Which of 11 crystals of four elements has a minimum direct gap of 2.0 eV, within 0.1 eV? To answer this, PBE calculations in GPAW were run for one candidate at a time. Known values of the mean atomic mass for the candidates were as follows.

| candidate | mean atomic mass (u) |
|---|---|
| LuScB2O6 (R-3) | 34 |
| Ca2InAgO4 (P4/mmm) | 46 |
| KYTi2O6 (Amm2) | 32 |
| RbK3Te4Se (R3m) | 88 |
| ZnHg2Pb3Te6 (P3m1) | 154 |
| ScAl2InO6 (P2_1/c) | 31 |
| AlGaCdTe4 (I-4) | 103 |
| BaCdFeH6 (F-43m) | 35 |
| ZnAl2P2I2 (C2) | 62 |
| TaSi2SbO8 (I-4m2) | 41 |
| ZrTlCuS3 (Cmcm) | 76 |

The choice of candidates followed a trend seen in earlier results for crystals of four elements: where the mean atomic mass was higher, the minimum direct gap was mostly smaller.

For ZnHg2Pb3Te6, the first candidate, the result was 0.3 eV. Below target, so the search moved to a lower mean atomic mass: RbK3Te4Se (88 u) gave 1.0 eV. Since the value fell short of the target, Ca2InAgO4 was chosen for its lower mean atomic mass of 46 u. Its result was 1.8 eV. A straight line through the two latest results set the target near a mean atomic mass of 36 u, so BaCdFeH6, at 35 u, was calculated next. It gave 1.6 eV. With BaCdFeH6 the result moved away from the target, contrary to the rule of thumb. More than the mean atomic mass was involved, so the search went on. Since the value fell short of the target, ScAl2InO6 was chosen for its lower mean atomic mass of 31 u. Its result was 2.0 eV. This crystal met the target, so the search stopped here.